The task is to find, among 13 crystals that contain germanium, one with an effective electron mass of 0.360 mₑ, to within 0.020 mₑ. Each candidate is calculated separately with r2SCAN in VASP. Before these calculations, the structures had been relaxed with another method, PBEsol.

Earlier calculations give the minimum direct gap for every candidate, as listed below.

```
candidate   structure  minimum direct gap (eV)
ZrSi2GeO8       I-4m2                     2.17
MgGa2GeN4         I-4                     2.46
Mg2GeO4        spinel                     4.05
Hf2GeO6         P-3m1                     2.81
MgGeO3           C2/m                     3.43
Ge4SnTe4S         R3m                     0.50
ZnCdGe4O10       Amm2                     1.82
Mg2GeSnO6          Cm                     1.04
GeSnPb2S6        Amm2                     1.67
MgZnGe2O6          Cm                     2.43
KNaGeF6         F-43m                     6.92
MgAl2GeN4         I-4                     3.64
Si3Ge7           Imm2                     1.09
```

Within crystals that contain germanium, the effective electron mass has mostly been larger where the minimum direct gap is larger, according to earlier results. This rule, limited to crystals that contain germanium, steers the choice of candidates.

The search starts with MgAl2GeN4, which gives 0.284 mₑ. Since the result lies below the target, we turn to a crystal with a larger minimum direct gap. This is Mg2GeO4, at 4.05 eV, and it gives 0.345 mₑ. Mg2GeO4 meets the target with 0.345 mₑ, after two runs.